At which biaxial strain in the (0001) plane does the band gap of Y3AlO6 (R3) come to 6.305 eV, within 0.030 eV? Calculations with HSE06@PBE, performed in GPAW, are used to answer this. The calculations were performed on structures that had been relaxed beforehand with PBEsol. Only the following settings can be evaluated: -1.6, -0.8, 0, +0.8 and +1.6 %.

A first calculation at −0.8 % yields 6.540 eV. The value is too high, and one run alone does not indicate the direction of change. A second run at 0 % gives 6.419 eV. A linear estimate from the last two runs places the target near +0.75 %. The run is therefore made at +0.8 %, the closest available setting, and gives 6.295 eV. This meets the tolerance, and the search is complete after three runs.